The task is to find, among 10 crystals of two elements, a crystal with a minimum direct gap of 10.434 eV, to within 0.200 eV. Each candidate is calculated separately with r2SCAN+SOC in VASP.

Known values of the volume per atom from earlier calculations are given for all candidates in the table below.

| candidate | structure | volume per atom (Å³) |
|---|---|---|
| SiC | zinc blende | 10.3 |
| LiF | rock salt | 7.9 |
| SiGe | zinc blende | 21.4 |
| LiBr | rock salt | 20.6 |
| LiI | rock salt | 27.3 |
| AlSb | zinc blende | 29.6 |
| MgTe | zinc blende | 33.7 |
| BP | zinc blende | 11.6 |
| LiCl | rock salt | 16.7 |
| SnSe | rock salt | 27.0 |

Among crystals of two elements, a larger volume per atom has mostly gone with a smaller minimum direct gap in earlier results. The search uses this to choose candidates.

We start with BP and obtain a minimum direct gap of 3.603 eV. We need a higher value and therefore a smaller volume per atom. The next candidate, LiF (7.9 Å³), yields 10.310 eV. This crystal meets the target of 10.434 eV, and the search stops here.